Calculations with PET-MAD-S 1.6 in UPET were run one candidate at a time to find which of 14 crystals of the NiAs type gives a lattice parameter a of 4.5553 Å within 0.0700 Å.

The mean atomic mass of each candidate was already known and is listed below.

\begin{tabular}{lr}
\hline
candidate & mean atomic mass (u) \\
\hline
ZrN & 53 \\
InAs & 95 \\
LaBi & 174 \\
TiS & 40 \\
RhTe & 115 \\
ZnTe & 96 \\
ZnCu & 64 \\
WN & 99 \\
InP & 73 \\
LaTe & 133 \\
NiS & 45 \\
InBi & 162 \\
InSb & 118 \\
CdSe & 96 \\
\hline
\end{tabular}

Earlier results for crystals of the NiAs type showed that those with a higher mean atomic mass mostly had a larger lattice parameter a. This trend was used to choose the next candidate. NiS was calculated first. Its lattice parameter a came out at 3.3891 Å. Since the value fell short of the target, InSb was chosen for its higher mean atomic mass of 118 u. The result was 4.2742 Å. By linear estimate, the target corresponded to a mean atomic mass of about 141 u. LaTe was the closest remaining match at 133 u and gave 4.5011 Å. This crystal matched the requirement, and the search ended after three runs.